Choice of pressure for a set lattice parameter a of TiCu (P4/nmm)

The question is at which pressure the lattice parameter a of TiCu (P4/nmm) reaches 3.0126 Å, within 0.0050 Å. Calculations with PBE in SIESTA answer it. Runs are available only at the following settings: 0, 4, 8 and 16 GPa.

A first calculation at 0 GPa yields 3.1032 Å. The value so far is too high. It is known that pressure usually shortens the lattice parameters. The next setting is chosen on the side this points to. That setting is 8 GPa. It gives 3.0516 Å. A straight line through the two latest points reaches the target at roughly 14.0 GPa. The setting 16 GPa comes closest. The run there gives 3.0118 Å. This is close enough to the target. No further runs are needed.